Task: find the strain along [010] under uniaxial stress at which the transverse strain of CrB (Cmcm) reaches 0.4 %, within 0.1 %. We answer this with r2SCAN calculations in VASP. Only the settings -2, -1, +1 and +2 % can be used for the runs.

At +2 %, the first run gives -0.4 %.

The current value is too low. Because a crystal that is stretched in one direction usually shrinks across it, the next setting is -1 %. This run gives 0.2 %.

A straight line through the last two runs reaches the target at about -2.0 %. The nearest available setting is -2 %. It gives 0.5 %.

We are close enough to 0.4 % now, so we stop. In total we made three runs.